## Screening crystals that contain ruthenium for a specified formation energy

With MACE-MPA-0 in MACE, 12 crystals that contain ruthenium are calculated one at a time until a formation energy within 0.08 eV/atom of -2.51 eV/atom is found. Known mean atomic mass of the candidates:

| candidate | structure | mean atomic mass (u) |
|---|---|---|
| KLaTiRuO6 | P4mm | 42 |
| Ti3Ta2CuRu4 | P4mm | 97 |
| NbRuO4 | P2_1/c | 43 |
| TaNbCo2Ru2 | Imm2 | 99 |
| CoRu | Cmcm | 80 |
| Lu2CoRu5B4 | Cmmm | 80 |
| ZnPdRuPb | P4mm | 120 |
| KRu2BiO6 | P4/mmm | 55 |
| Ir3RuO8 | R-3 | 67 |
| Co8PdRu | P2/c | 68 |
| TiRuSb | half-Heusler | 90 |
| TiNbRu2 | Heusler | 86 |

The choice is guided by earlier results for crystals that contain ruthenium: in most of them, a higher mean atomic mass is accompanied by a higher formation energy.

First to be calculated is NbRuO4, with -1.92 eV/atom. This is too high, so a crystal with a lower mean atomic mass is taken next: KLaTiRuO6, with 42 u. It gives -2.53 eV/atom. That identifies the crystal in question, and the search stops here.